The question here is at which strain along [0001] under uniaxial stress the volume per atom of MoSe2 (R3m) reaches 20.641 Å³, within 0.040 Å³. We'll answer it with rev-vdW-DF2 calculations in VASP. The runs are limited to -2, -1, 0, +1 and +2 %, with nothing in between.

We start at 0 % and get 20.473 Å³. So far the result is too low. The physics helps here: stretching a crystal usually gives it more volume. Following that, we pick +2 %, which comes out at 20.833 Å³. A straight line through the last two runs hits the target at about +0.9 %. The nearest setting we can use is +1 %, which gives 20.651 Å³. This is close enough to 20.641 Å³, within the tolerance, so the search is done after three runs.